We have 10 crystals of three elements and want one whose volume per atom is 11.41 Å³, give or take 0.60 Å³. We calculate the volume per atom for one candidate after another with PBE in VASP.

For each candidate, the mean atomic mass is already known. Here it is:

| candidate | mean atomic mass (u) |
|---|---|
| Mg2Al2O5 (P-1) | 20 |
| SrHfO3 (Imma) | 63 |
| HoCo4Pb6 (I-42m) | 149 |
| Ti4V3Mn5 (Amm2) | 52 |
| GaInN2 (Pm) | 53 |
| Ta4Co2B (Fd-3m) | 122 |
| Ba6GaN5 (P6_3/mcm) | 80 |
| BaSrFe4 (C222_1) | 75 |
| KNaTe (Pnma) | 63 |
| NaCr4Bi12 (Immm) | 161 |

If we look at earlier results for crystals of three elements, a higher mean atomic mass mostly comes with a larger volume per atom. We choose the next candidate with that in mind. We start with SrHfO3, and its volume per atom comes out at 13.90 Å³. Since we're above the target, we try Ti4V3Mn5, with its lower mean atomic mass of 52 u. It gives 13.45 Å³. The result is above the target, so we go for a lower mean atomic mass. With Mg2Al2O5, at 20 u, we get 11.17 Å³. Mg2Al2O5 gives 11.17 Å³, which meets the target of 11.41 Å³ after three runs.